Let me now determine at which biaxial strain in its plane the band gap of Hf4Se3S5 (single layer) equals 0.354 eV to within 0.030 eV. I calculate it with PBEsol, running CP2K. Keep in mind that the only settings I am able to compute are -2.4, -1.2, 0, +1.2 and +2.4 %.

The first run, at -1.2 %, gives 0.522 eV.
That is too high, and a single run does not tell me which way to go, so I try -2.4 % next. This gives 0.345 eV.
This is near enough to 0.354 eV, and the search is finished.